Among 10 crystals that contain scandium, a crystal with a band gap of 0.385 eV within 0.080 eV is sought. The band gap is obtained for one candidate after another from PBEsol calculations in FLEUR. The geometries were taken from an earlier relaxation with PBE. Each candidate is listed below together with its known mean atomic mass.

| candidate | structure | mean atomic mass (u) |
|---|---|---|
| Sc2C | CdI2 type | 34.0 |
| ScNi2 | cubic Laves | 54.1 |
| Y3Sc3InN7 | R3m | 43.9 |
| Sc4GaInN6 | Pmmn | 37.4 |
| ScCo2 | cubic Laves | 54.3 |
| ScBN2 | P3m1 | 20.9 |
| YSc2Al3O9 | Cmmm | 26.9 |
| YSc2N3 | P-3m1 | 36.8 |
| ScGa5N6 | Cm | 39.8 |
| Y4MgScRh2 | R-3m | 78.8 |

The selection relies on a trend seen in earlier results for crystals that contain scandium: those with a higher mean atomic mass mostly have a smaller band gap.

The initial candidate is ScGa5N6, which gives 1.886 eV. Since the result exceeds the target, the next candidate should have a higher mean atomic mass. This is Y4MgScRh2 (78.8 u), which gives 0.000 eV. With the result too low, a candidate with a lower mean atomic mass is selected, namely ScCo2 at 54.3 u. It yields 0.000 eV. The result lies below the target, so Y3Sc3InN7 is taken next because of its lower mean atomic mass of 43.9 u. It gives 0.335 eV. This crystal matches the target of 0.385 eV within the tolerance. The search ends after four runs.